One of 15 crystals that contain tin is to be identified whose minimum direct gap comes to 1.272 eV, within 0.100 eV. The candidates are calculated in turn with r2SCAN in GPAW 26.7.0.

Values of the formation energy are available for every candidate from prior calculations. They are given in the table.

```
candidate,structure,formation energy (eV/atom)
CdSnTeSe,Ima2,-0.34
ZrTiSn2S8,C2/m,-1.03
Ga2CdSnAs4,I-42m,-0.31
Cs2SnCl6,Fm-3m,-1.81
SnSbPS6,R3,-0.15
SiGe4Sn,P2_1,0.04
WSnO5,C2,-2.03
Sn2Sb2Te3S2,Cm,-0.18
Si4Ge5Sn,I-4,0.04
ZrSi2Ge4SnO16,Cm,-2.22
Al2SnPbO6,R32,-2.16
K2SnI6,P2_1/c,-1.16
CsRbSnI5Br,Imm2,-1.27
HfSiSn2O8,R3m,-2.22
Rb2SnBr6,Fm-3m,-1.53
```

For crystals that contain tin, previous calculations indicate that the minimum direct gap is mostly smaller where the formation energy is higher. The candidates are selected on this basis. The first candidate is SnSbPS6, whose minimum direct gap comes out as 0.771 eV. The result falls short of the target. The next candidate is therefore Ga2CdSnAs4, whose formation energy is lower at -0.31 eV/atom. Its result is 0.234 eV. The rule of thumb fails for Ga2CdSnAs4, whose result moved away from the target. Factors other than the formation energy evidently contribute, and further candidates are examined. Being below the target, the result points to a crystal with a lower formation energy. For K2SnI6, with -1.16 eV/atom, the calculation gives 1.185 eV. The crystal sought has thereby been found, after three runs in total.